Calculations with PBE+D3(BJ) in CP2K, one candidate at a time, are used to find which of 11 crystals that contain carbon has a minimum direct gap of 1.30 eV, allowing 0.10 eV. What earlier calculations tell us about the formation energy of the candidates is summarised in this table.

| candidate | structure | formation energy (eV/atom) |
|---|---|---|
| CsLuC2O6 | C2/c | -2.155 |
| LiAlH2CO5 | Imma | -1.858 |
| Si5SnC6 | P31m | -0.099 |
| Si5PbC6 | P31m | 0.032 |
| GeSnCO | R3m | 0.051 |
| Si5GeC6 | P31m | -0.204 |
| Si4SnC5 | P3m1 | 0.042 |
| SnC | zinc blende | 0.814 |
| SnC | P6_3/mmc | 1.444 |
| SnC | wurtzite | 0.811 |
| SiC | R3m | -0.330 |

In earlier calculations on crystals that contain carbon, a higher formation energy has mostly been accompanied by a smaller minimum direct gap, which gives the search a sensible direction. For LiAlH2CO5, the first crystal tried, the result is 5.13 eV. The value lies above the target. A higher formation energy is needed, and SnC (zinc blende), with 0.814 eV/atom, gives 1.36 eV. This result is close enough to the target of 1.30 eV, which makes this crystal the one sought.